Search among crystals that contain aluminium for a given effective electron mass

Task: among 13 crystals that contain aluminium, find one with an effective electron mass of 0.403 mₑ (tolerance 0.010 mₑ). Method: PBEsol+D3(BJ), in SIESTA, one candidate per run.

The minimum direct gap of each candidate is known from earlier calculations:

```
candidate,structure,minimum direct gap (eV)
LuAl3O6,R3,5.021
Al4GaSb2As3,I-4m2,0.734
LuAlGa2O6,Cm,2.754
AlIn5P6,P3m1,1.076
Al7Sb4P3,Imm2,0.634
Al2SeS,Cm,1.494
Al2SbAs,R3m,0.588
AlGa6Sb2As5,Cm,0.343
Al3Sb2As,I-4m2,0.988
LaAlO3,cubic perovskite,3.549
Al5SbAs4,R3m,0.899
MgAl2SiO6,P-3m1,1.507
Zn2Al2O5,P6_3/mmc,2.292
```

In earlier results for crystals that contain aluminium, the effective electron mass is mostly larger where the minimum direct gap is larger. This is used to select among the candidates.

First, AlIn5P6. Result: 0.094 mₑ.

Below the target, so the choice moves to a larger minimum direct gap. LuAl3O6 (5.021 eV) gives 0.400 mₑ.

The target is 0.403 mₑ, and this crystal meets it. Total: two runs.